Out of 8 crystals of three elements, which one has a band gap of 3.5 eV, within 0.1 eV? We calculate band gap one candidate at a time with LDA in GPAW 26.7.0. The atomic positions and cells were relaxed with r2SCAN first. For guidance, this is the known mean atomic mass of each candidate:

```
candidate	structure	mean atomic mass (u)
In2Pd3Bi2	C2/m	138.12
LiNbO3	R3c	29.57
SiGe5N8	R-3m	35.95
Cs3ScBr6	Fm-3m	92.31
TaW4Mo3	Cmmm	150.52
CaGaPt	Pnma	101.63
SiGe9Sn2	Cm	76.60
Ag2GeS3	Cmc2_1	64.09
```

So to pick the next candidate, we lean on what earlier results show for crystals of three elements: those with a higher mean atomic mass mostly have a smaller band gap.

1. Our first calculation is for SiGe9Sn2, and it gives 0.0 eV.
2. Since the result is below the target, we pick LiNbO3 with its lower mean atomic mass of 29.57 u. That gives 3.5 eV.

This crystal fits, and the search ends after two runs.